We seek the strain along [110] under uniaxial stress at which LuGa5Co (P4/mmm) has a mean nearest-neighbour distance of 2.5648 Å, to within 0.0010 Å, and we use PBEsol in GPAW to find it. The calculations cover only the settings -1.6, -0.8, 0, +0.8 and +1.6 %.

The first run, at −1.6 %, gives 2.5521 Å. So far the value is too low. Given that stretching a crystal usually moves its atoms apart, the search turns to 0 %, where the calculation yields 2.5671 Å.

The results at −1.6 % and 0 % bracket the target. We therefore calculate at −0.8 %, between them, and find 2.5611 Å. No available setting meets the target of 2.5648 Å. It lies between the results for the neighbouring settings −0.8 % and 0 %, but both miss the tolerance. The search reports 0 % as the closest, with 2.5671 Å, and a linear interpolation places the target at about −0.31 %.